# Matching a wanted basal-plane product of resistivity and mean free path within a set of crystals of space group I4/mmm that contain ruthenium

We now ask which of 11 crystals of space group I4/mmm that contain ruthenium has a basal-plane product of resistivity and mean free path of 6.70 ×10⁻¹⁶ Ω m², within 0.70 ×10⁻¹⁶ Ω m². The basal-plane product of resistivity and mean free path is calculated with r2SCAN in the unnamed plane-wave code, one candidate at a time.

Before starting, it helps to recall the volume per atom of the candidates, known from earlier calculations:

```
candidate	volume per atom (Å³)
Ta2AlRu	16.04
CaRu2P2	16.14
LaRu2Si2	17.88
LaRu2P2	17.78
Nb2CuRu	15.22
Ta2Ru	16.47
LaRu2Ge2	18.82
Ta2CuRu	15.20
Nb2Ru	16.54
LuRu2Si2	16.12
NbRu2	15.14
```

The choice is guided by what earlier results show for crystals of space group I4/mmm that contain ruthenium. Within this group, a larger volume per atom mostly comes with a larger basal-plane product of resistivity and mean free path.

We start the search with Ta2CuRu and obtain 8.40 ×10⁻¹⁶ Ω m².

That lies above the target, so we look for a smaller volume per atom. The choice is NbRu2, whose volume per atom is 15.14 Å³, and the result is 6.97 ×10⁻¹⁶ Ω m².

Since this falls within the tolerance, this crystal is the answer, found after two runs.